# Searching over the strain along [100] under uniaxial stress for a wanted Fermi velocity of VFeN2 (P-4m2)

We look for the strain along [100] under uniaxial stress at which VFeN2 (P-4m2) has a Fermi velocity of 2.307 ×10⁵ m/s. A result within 0.007 ×10⁵ m/s of this counts as a match. All runs use r2SCAN in VASP. These calculations did not relax the structures themselves. The structures had already been relaxed with PBEsol. Before we look for an answer, keep in mind that calculations can only be run at a fixed set of settings, namely -3, -2, -1 and 0 %.

Our first calculation is at 0 %, and the result is 2.453 ×10⁵ m/s. With −2 %, the next run gives 2.386 ×10⁵ m/s. We chose this setting because the first run, made at one end of the range, gave a value that was too high, which leaves only the settings on one side.

That step helped, but the target is still ahead. We continue in the same direction to −3 %, which gives 2.306 ×10⁵ m/s. This run, at −3 %, gives 2.306 ×10⁵ m/s and so meets the target. We are done after three runs.